Calculations with VASP at the PBEsol level are employed to determine the pressure at which the mean nearest-neighbour distance of RbF (rock salt) equals 2.777 Å within 0.004 Å. In practice this question can only be addressed at 0, 1, 2 and 3 GPa, since these are the only settings at which runs are possible.

At 0 GPa, the initial calculation yields 2.805 Å. The result so far was too high, and since pressure usually brings the atoms closer together, the next run used 1 GPa, which gave 2.776 Å. This lies within the tolerance, and the search ended there.